This section describes how I searched 9 sheets that contain indium for a minimum direct gap of 2.038 eV (within 0.040 eV), computing the minimum direct gap for each candidate in turn with r2SCAN+D3(BJ) in VASP. From earlier calculations, I have the following values of mean nearest-neighbour distance for the candidates.

| candidate | form | mean nearest-neighbour distance (Å) |
|---|---|---|
| InSbSe3 | 2 layers | 2.76 |
| Ga5InSe6 | 2 layers | 2.46 |
| In4Te2SeS | 2 layers | 2.70 |
| In4Se3S | single layer | 2.60 |
| In2BiSbTe6 | 2 layers | 2.97 |
| GaInS2 | parallel, S over S | 2.43 |
| Ga5InTe6 | 2 layers | 2.58 |
| Ga2InSe3 | 2 layers | 2.50 |
| In6TeSe2S3 | single layer | 2.58 |

To choose among the candidates, I relied on earlier results for sheets that contain indium: in these, the minimum direct gap is mostly smaller where the mean nearest-neighbour distance is larger.

For the first candidate, Ga2InSe3, the calculation gives 1.708 eV.

Because this is too low, I picked GaInS2 next, with a smaller mean nearest-neighbour distance (2.43 Å). The calculation yields 2.066 eV.

With this result, the crystal meets the target value 2.038 eV, and no further candidates were needed.